Search over share of Hf replaced by Ti for a target volume per atom of Hf8C5 (R-3m)

Calculations with PBEsol in Quantum ESPRESSO were used to find at which share of Hf replaced by Ti the volume per atom of Hf8C5 (R-3m) came to 13.470 Å³, within 0.100 Å³. No runs were possible at settings other than 0, 12.5, 50, 75 and 100 %.

At 12.5 %, the first result was 14.582 Å³. The value exceeded the target, and one run alone gave no direction. A run at 50 % followed and gave 13.469 Å³. The run at 50 % gave 13.469 Å³, close enough to 13.470 Å³, so no further runs were made. The search took two runs.